For MgZn2O3 (Cm), the biaxial strain in the (001) plane is varied until the volume per atom reaches 12.07 Å³ within 0.03 Å³, with each run calculated by PET-OMat-S in UPET. At settings other than -2, -1, 0, +1 and +2 %, no runs could be done.

Starting at 0 % gives a value of 12.34 Å³. Up to this point the value was too high. It is known that stretching a crystal usually gives it more volume, so the search moved to -1 % and obtained 12.21 Å³.

A linear estimate from the last two runs puts the target at about -2.1 %, so the next run is at -2 %, the nearest setting available. It gives 12.08 Å³. This is within the tolerance, so the search ended after three runs.